# On the strain along [1-100] under uniaxial stress required for a given maximum zone-centre phonon frequency without LO shift of SnS2 (R-3m)

Which strain along [1-100] under uniaxial stress brings the maximum zone-centre phonon frequency without LO shift of SnS2 (R-3m) to 318 cm⁻¹, within 1 cm⁻¹? Calculations with rVV10 in the unnamed code can answer this. The available settings are limited to 0, +1.5, +3 and +4.5 %, so the answer has to be taken from among these.

At +3 %, the calculation gives 322 cm⁻¹. Too high, but with only one run the direction is unknown. A run at +1.5 % gave 326 cm⁻¹. Drawing a straight line through the two most recent points puts the target near +4.5 %, so the next run is at +4.5 %, the closest setting available, and it yields 318 cm⁻¹. That is close enough to the target of 318 cm⁻¹, and the search concludes after three runs.

The table that follows lists each of the runs described above, in the order in which they were carried out.

```
strain (%)  max. phonon at Γ, no LO shift (cm⁻¹)
3                                            322
1.5                                          326
4.5                                          318
```